Solution: picking one of the crystals of space group P6_3/mmc with a set minimum direct gap

The task is to find, among 12 crystals of space group P6_3/mmc, one with a minimum direct gap of 1.601 eV within 0.100 eV. Each candidate is calculated in turn with HSE06 in VASP. The crystal structures were relaxed beforehand with another method, rev-vdW-DF2.

Known in advance is the mean atomic mass of every candidate:

| candidate | mean atomic mass (u) |
|---|---|
| GeC | 42.3 |
| WS2 | 82.7 |
| GaTe | 98.7 |
| MoTe2 | 117.0 |
| C | 12.0 |
| AlN | 20.5 |
| GaN | 41.9 |
| MoSe2 | 84.6 |
| AlB2N3 | 15.1 |
| SiC | 20.0 |
| WTe2 | 146.3 |
| BN | 12.4 |

For crystals of space group P6_3/mmc, earlier results suggest that a higher mean atomic mass mostly comes with a smaller minimum direct gap. The candidates are picked with this in mind.

Starting with GaN, the result is 2.870 eV. The result lies above the target, so WS2, whose mean atomic mass is higher at 82.7 u, is tried. It gives 2.289 eV. From the last two results, a linear estimate points to a mean atomic mass of about 131.0 u. Of the remaining crystals, MoTe2, at 117.0 u, is nearest. It gives 1.502 eV. That matches the target of 1.601 eV, and the search stops after three runs.